Target: a volume per atom of 11.671 Å³ within 0.600 Å³. Candidates: 11 crystals that contain tin. Calculations: r2SCAN, the unnamed code, one at a time. Already available for all candidates is the mean atomic mass:

```
candidate   structure  mean atomic mass (u)
Si3SnO8          Cmmm                  27.6
InSn           P4/mmm                 116.8
Ge3Sn3N8         R-3m                  49.0
Cu5Sn             R32                  72.7
V2SnC        P6_3/mmc                  58.2
GeSnO4           Immm                  42.6
Tl2SnCl6        Fm-3m                  82.2
Ba2TiSnO6       Fm-3m                  53.7
BaSnP2O8         C2/m                  37.2
NiCuAg2Sn4       C2/m                 101.6
AlFe6SnC2      P4/mmm                  50.5
```

Trend for crystals that contain tin from earlier results: higher mean atomic mass, mostly larger volume per atom. The candidates are chosen accordingly.

The first candidate is V2SnC. Its volume per atom: 13.480 Å³. Too high, so a crystal with a lower mean atomic mass is next: AlFe6SnC2, with mean atomic mass 50.5 u. It gives 11.346 Å³. This crystal is the one sought, and the search ends.